Among 12 crystals of two elements, one with a band gap of 2.923 eV to within 0.100 eV is sought. Each candidate in turn is calculated with PBE in PySCF. The structures entering these calculations are those obtained earlier by relaxation with LDA. The search can draw on the mean atomic mass of each candidate, already known and given in the table below.

```
candidate,structure,mean atomic mass (u)
BSb,zinc blende,66.28
PtGe,Pnma,133.86
In4S3,Pnnm,79.35
EuGe2,P6/mmm,99.07
InPd3,Cu3Au type,108.52
GeO2,Fd-3m,34.88
K2S,antifluorite,36.75
HfC,rock salt,95.25
SnO2,rutile,50.24
MgO,zinc blende,20.15
SnO2,Fd-3m,50.24
TaC,rock salt,96.48
```

The choice of candidates rests on earlier results for crystals of two elements: in these, a higher mean atomic mass usually comes with a smaller band gap.

1. First, TaC is calculated. Its band gap comes out as 0.000 eV.
2. The value falls short of the target, so the search moves to a lower mean atomic mass, taking MgO (20.15 u). Its result is 3.617 eV.
3. A straight line through the last two results suggests a mean atomic mass near 34.80 u. GeO2, at 34.88 u, is the nearest remaining candidate and yields 2.941 eV.

The value matches 2.923 eV within the tolerance, so this is the crystal sought.